Using r2SCAN in VASP, candidates from 11 crystals of four elements are calculated one after another to find an effective electron mass of 1.03 mₑ, within 0.04 mₑ. From earlier calculations, the band gaps of the candidates are as follows.

```
candidate    structure  band gap (eV)
HfTi2Pb3O9      P4/mmm          1.957
Ga4InSb4P          I-4          0.523
Cd2SnPb2Se5        R3m          0.438
LiTa2AgO6         Cmmm          1.934
Cd12TeSe2S9       P31m          0.942
Mg2GePbO4           Cm          1.875
YSc3AlN5            Cm          0.662
MgZrTlIr         F-43m          0.791
ZnCd3Te2Se2         Cm          0.953
ZrHf2SiO8         Cmmm          3.165
NaAuC2N2           R-3          1.784
```

In earlier results for crystals of four elements, the effective electron mass is mostly larger where the band gap is larger. This is used to choose the next candidate.

For LiTa2AgO6, the first candidate, the effective electron mass comes out as 0.44 mₑ. The value lies below the target, so the search turns to a larger band gap and takes ZrHf2SiO8, at 3.165 eV. This gives 1.05 mₑ. Its value matches the target of 1.03 mₑ within the tolerance, so the search ends here.